### Searching among crystals of space group R3 that contain oxygen for a set value of band gap

We look for a crystal among 9 crystals of space group R3 that contain oxygen whose band gap is 3.8 eV, to within 0.1 eV. Each candidate is calculated in turn, using PBEsol in FLEUR. Before these calculations, all structures had been relaxed with LDA. The known mean atomic mass of each candidate is given in the following table.

| candidate | mean atomic mass (u) |
|---|---|
| SrSc2TiO6 | 32 |
| YAl3O6 | 27 |
| Mg2TiGeO6 | 27 |
| YScAl2O6 | 28 |
| ScGaIn2O6 | 44 |
| LuGaIn2O6 | 57 |
| GaIn2BiO6 | 60 |
| ScIn3O6 | 49 |
| ScAl2GaO6 | 26 |

For crystals of space group R3 that contain oxygen, earlier results link the mean atomic mass and the band gap. Where the mean atomic mass is higher, the band gap is mostly smaller. This guides the selection. We start with ScIn3O6. The calculation gives 2.3 eV. Too low, so we move to a lower mean atomic mass. The candidate is SrSc2TiO6, at 32 u. The calculation yields 3.5 eV. The target is estimated at a mean atomic mass of about 28 u by a straight line through the last two points, and YScAl2O6, with 28 u, is the closest remaining choice. It gives 4.5 eV. After three runs, the screening stops without a suitable crystal. The wanted mean atomic mass should lie between 28 u and 32 u, given the results and the rule that guided the search. No candidate left to try falls inside this window. The nearest value came from SrSc2TiO6, with 3.5 eV.